There are 11 crystals that contain bismuth to choose from. The target is a formation energy of −0.78 eV/atom, with a tolerance of 0.04 eV/atom. The candidates are calculated one after another with PBEsol in GPAW.

For each candidate, the volume per atom is already known from earlier work. The table shows these values.

\begin{tabular}{lr}
\hline
candidate & volume per atom (Å³) \\
\hline
Mg4Ag4Bi3Sb (P-43m) & 23.80 \\
Sc3BiO6 (R3) & 12.47 \\
Li3Al2Bi2 (C2/m) & 22.87 \\
NaBiS2 (P-6m2) & 29.19 \\
InCdBiTe (R3m) & 35.80 \\
AuBiTe2 (R3m) & 27.97 \\
BiSbTe2Se2 (C2/m) & 31.93 \\
Pd3Bi2S2 (R-3m) & 20.21 \\
Ga2BiAs (P3m1) & 27.13 \\
TaBiTe4 (Pmn2\_1) & 30.73 \\
BiFeO3 (R3m) & 11.90 \\
\hline
\end{tabular}

Earlier results for crystals that contain bismuth show a trend. Those with a larger volume per atom mostly have a higher formation energy. We use this to guide the choice.

The first candidate is Ga2BiAs. Its formation energy comes out as −0.07 eV/atom.

The last result is above the target. So I looked for a smaller volume per atom. Pd3Bi2S2 has a volume per atom of 20.21 Å³ and gives −0.34 eV/atom.

The value lies above the target. A crystal with a smaller volume per atom is therefore next. This is Sc3BiO6, at 12.47 Å³. The result is −2.99 eV/atom.

After three runs, no matching crystal was found. The search rule and the earlier results set the expected volume per atom between 12.47 Å³ and 20.21 Å³. However, no untried candidate has a volume per atom in this interval. The nearest result belongs to Pd3Bi2S2, with a value of −0.34 eV/atom.